The question here is at which biaxial strain in its plane the film height of Si2AsP (single layer) reaches 4.73 Å, within 0.01 Å. We answer it with PBE calculations in GPAW. The available settings are 0, +1, +2 and +4 %, and no others can be run.

At +4 %, the first calculation gives 4.61 Å. With the first run at one end of the range and its value too low, the remaining choices all lie on one side. Running +1 % gives 4.73 Å. The target of 4.73 Å is met within the tolerance, and the search ends here.